Setting the lattice parameter a of MgAg2GeS4 (Ama2) by varying the share of S replaced by Te

In this section I look for the share of S replaced by Te that brings the lattice parameter a of MgAg2GeS4 (Ama2) to 8.825 Å, within 0.020 Å, with calculations done in VASP at the PBEsol level. Only the settings 0, 25, 62.5, 87.5 and 100 % were available for the runs.

I started with a run at 100 %, which gives 8.976 Å.

Run one used an end setting and came out too high. That leaves settings on one side only. Next is 87.5 %, which gives 8.821 Å.

That is within the tolerance, so this run concluded the search.

By interpolating between the runs, exactly 8.825 Å would correspond to a setting of about 87.8 %.